For TaNbO5 (Pm), the aim is a band gap of 2.623 eV within 0.040 eV, reached by varying the pressure. The runs use LDA in Quantum ESPRESSO. Calculations are available only at the settings 0, 4, 8 and 12 GPa.

The opening run is made at 4 GPa and gives 2.067 eV. As the value falls short of the target and the direction of change is not yet known, a further run at 12 GPa is made. It yields 2.617 eV. The result therefore matches the target of 2.623 eV within the tolerance, and no further runs are needed.